Biaxial strain in the (001) plane as a handle on the volume per atom of GdRu2Si2 (I4/mmm)

The question here is which biaxial strain in the (001) plane brings the volume per atom of GdRu2Si2 (I4/mmm) to 17.312 Å³, with a tolerance of 0.020 Å³. The runs were done with MACE-MPA-0 in MACE. We can run the calculations at -0.5, 0, +0.5 and +1 %, and at no other settings.

The search begins with a run at 0 %, which gives 17.095 Å³. The value so far is too low. Since stretching a crystal usually gives it more volume, the next run uses +0.5 %, which gives 17.201 Å³. A straight line through the last two runs reaches the target at about +1.02 %. The nearest available setting is +1 %, which gives 17.307 Å³. This meets the target of 17.312 Å³ within the tolerance, so no further runs are needed. In total the search took three runs.

The table below lists every run described above, in the order in which it was made.

```
strain (%)  volume per atom (Å³)
0                         17.095
0.5                       17.201
1                         17.307
```